Search among crystals that contain hafnium for a given band gap

Which of 13 crystals that contain hafnium has a band gap of 0.49 eV, within 0.04 eV? We calculate the band gap for one candidate at a time with rev-vdW-DF2 in VASP 6.6.1. Before these calculations, all structures had been relaxed with r2SCAN+D3(BJ).

The mean atomic mass is already known for each candidate:

```
candidate    structure  mean atomic mass (u)
Hf2WMoSe3S5         Pm                  86.2
HfPtS4            C2/m                  83.6
ZrHf3Se8           P-1                 104.9
Hf2ReWSe3S5         Pm                  93.7
Hf3SeS5             R3                  86.1
HfSn3S8           C2/m                  65.9
ZrHfS4            C2/m                  66.3
HfSnS4           P-3m1                  70.9
ZrHf2WSe3S5         Pm                  85.8
ZrHf3Se8          P2/m                 104.9
Hf2Te3S           C2/m                 128.6
ZrHfTiS6            R3                  56.7
HfWS4            P-6m2                  81.8
```

The choice follows a trend seen in earlier results for crystals that contain hafnium. When the mean atomic mass is higher, the band gap is mostly smaller.

First candidate: Hf2ReWSe3S5. Result: 0.00 eV.

This is too low. So a crystal with a lower mean atomic mass is next: HfSnS4, with 70.9 u. It gives 1.05 eV.

A linear estimate from the last two results gives a mean atomic mass of about 83.1 u. The closest remaining candidate is HfPtS4, at 83.6 u. The result is 0.52 eV.

This crystal meets the target of 0.49 eV. The search ends here.